The aim is to find the biaxial strain in the (0001) plane at which NiMoP2 (P-3m1) has an in-plane stress of 3.683 GPa to within 0.500 GPa, using PBEsol in VASP 6.6.1. Only -1.6, -0.8, +0.8 and +1.6 % can be used as settings for the runs.

The run at −1.6 % comes out at −5.558 GPa. So far the result is too low, and more stretching needs more tensile stress. That points to +0.8 %, which gives 2.659 GPa. Right direction, not far enough: the run at +1.6 % yields 5.248 GPa. 3.683 GPa falls between the results for +0.8 % and +1.6 %, two adjacent settings, but neither result is within the tolerance, so no setting qualifies. The best is +0.8 %, with 2.659 GPa. A straight line between them meets the target at roughly +1.12 %.